Aim: among 12 crystals of four elements, find one with an effective electron mass of 0.279 mₑ, within 0.020 mₑ. Candidates are calculated one by one with r2SCAN in GPAW 26.7.0. The structures used here were first relaxed with PBEsol. Band gap of each candidate, from earlier calculations:

<table>
<tr><th>candidate</th><th>structure</th><th>band gap (eV)</th></tr>
<tr><td>CaZnC2O6</td><td>R-3</td><td>4.766</td></tr>
<tr><td>Ga5InAs2P4</td><td>P1</td><td>1.411</td></tr>
<tr><td>Al2GaBN4</td><td>Pm</td><td>4.321</td></tr>
<tr><td>Mg3Zn2CdTe6</td><td>P3m1</td><td>1.691</td></tr>
<tr><td>Cs2MgZnF6</td><td>Fm-3m</td><td>6.445</td></tr>
<tr><td>Na2Zn2SeC</td><td>P4mm</td><td>0.905</td></tr>
<tr><td>RbKMg2F6</td><td>Fm-3m</td><td>8.302</td></tr>
<tr><td>AlGa5As4P2</td><td>P1</td><td>1.581</td></tr>
<tr><td>Rb3KNa4Te4</td><td>P-43m</td><td>2.479</td></tr>
<tr><td>Ca3AsPO8</td><td>R3m</td><td>5.268</td></tr>
<tr><td>CaAgTeF</td><td>P4/nmm</td><td>1.956</td></tr>
<tr><td>Al2GaIn3P6</td><td>P3m1</td><td>1.245</td></tr>
</table>

The choice of candidate relies on earlier results for crystals of four elements, in which a larger band gap mostly came with a larger effective electron mass.

Starting with Ga5InAs2P4, the effective electron mass comes out as 0.150 mₑ. A larger band gap should raise the result. Candidate CaAgTeF (1.956 eV) gives 0.271 mₑ. CaAgTeF meets the target with 0.271 mₑ, after two runs.